Crystals of four elements with a given formation energy

Which of 14 crystals of four elements has a formation energy of -2.9109 eV/atom, within 0.1000 eV/atom? The formation energy is calculated for one candidate at a time with MACE-MPA-0 in MACE. The table lists the mean nearest-neighbour distance of each candidate as obtained in earlier calculations.

| candidate | mean nearest-neighbour distance (Å) |
|---|---|
| Hg6TeSe3S2 (P3m1) | 2.6800 |
| AlIn3SbP3 (R3m) | 2.5116 |
| Mn2Fe3Ni4Pt (P4mm) | 2.5400 |
| Al2Ga2InAs5 (Cm) | 2.4927 |
| NbCrCN (P3m1) | 2.0780 |
| TlBiSeO (C2/m) | 2.6702 |
| TaIr6SiGe (P-6) | 2.5875 |
| MnCoCuPb (F-43m) | 2.7001 |
| YAl2InO6 (P-3m1) | 1.9512 |
| ZnCdSb2O7 (Imma) | 2.0404 |
| LuAl2GaO6 (R3) | 1.9305 |
| AlGaCu2S4 (I-42m) | 2.3032 |
| Sr2ZrHfO6 (I4/m) | 2.2001 |
| Al2Ni2CuRu (P-4m2) | 2.4620 |

Candidates are selected according to a trend among crystals of four elements: earlier results show that a larger mean nearest-neighbour distance mostly goes with a higher formation energy. The first calculation, of Mn2Fe3Ni4Pt, yields -0.0565 eV/atom. The value is too high. LuAl2GaO6 is calculated next, because its mean nearest-neighbour distance of 1.9305 Å is smaller. The result is -2.9897 eV/atom. This crystal is therefore the one sought, and the search ends.